### Which biaxial strain in the (010) plane gives Zr2TiGeO8 (Cm) the wanted density

Finding the biaxial strain in the (010) plane at which the density of Zr2TiGeO8 (Cm) is 4.798 g/cm³, within 0.010 g/cm³, took several PBEsol calculations in VASP 6.6.1, which I describe below. The settings open to us are -3.6, -2.4, -1.2 and 0 %, and no other values can be run.

I started at 0 % and got 4.603 g/cm³.
Since the value was too low and stretching a crystal usually lowers its density, the sensible next step was −2.4 %. It gave 4.730 g/cm³.
Drawing a straight line through the last two results puts the target at roughly −3.7 %. The closest setting I could use was −3.6 %, and there the result was 4.796 g/cm³.
Since this lies within the tolerance, the search was complete after three runs.